Biaxial strain in the (110) plane and the band gap of InP (zinc blende): locating a target value

Find the biaxial strain in the (110) plane for which the band gap of InP (zinc blende) equals 1.300 eV, within 0.030 eV. The calculations use HSE06 and run in the unnamed plane-wave code. Calculations are available only at -2, -1, 0, +1 and +2 %.

The first setting is +2 %. The value there is 1.051 eV. Step 2. The value from the first run is too low. That run used an end setting, so all remaining settings lie on one side of it. We take 0 % next. The result is 1.368 eV.

Between 0 % and +2 % the value passes the target. We run at +1 % and get 1.214 eV. No setting meets the tolerance. The target 1.300 eV falls between the results for 0 % and +1 %, which are neighbouring settings. The closer of the two is 0 %. It gives 1.368 eV. A linear estimate puts the target at about +0.4 %.